A target band gap among crystals of space group Imm2

This search asks which of 12 crystals of space group Imm2 reaches a band gap of 0.56 eV, within 0.08 eV. We use GLLB-SC in GPAW and calculate one candidate at a time. Before these calculations, the structures had been relaxed with another method, r2SCAN.

Here are the candidates with their mean atomic mass, which is known in advance.

| candidate | mean atomic mass (u) |
|---|---|
| Hg2PbTe2Se | 157.1 |
| AlIn2As3 | 80.2 |
| AlIn2P3 | 58.3 |
| Al2Ga3As5 | 63.8 |
| SiGe5 | 65.2 |
| ZnCd2Te2Se | 104.1 |
| AlIn2N3 | 49.8 |
| AlIn2Sb3 | 103.7 |
| SrSn6N8 | 60.8 |
| Ga3Sb2P | 80.6 |
| Si3Ge5Sn2 | 68.5 |
| MgZnHgTe3 | 112.2 |

To choose among the candidates, we relied on a trend seen in earlier results for crystals of space group Imm2: a higher mean atomic mass mostly goes with a smaller band gap.

First we calculate SiGe5, which gives 0.66 eV. That is too high. The next candidate should have a higher mean atomic mass, so we choose Si3Ge5Sn2, with 68.5 u, and obtain 0.55 eV. This is the crystal we were looking for, so the search ends here after two runs.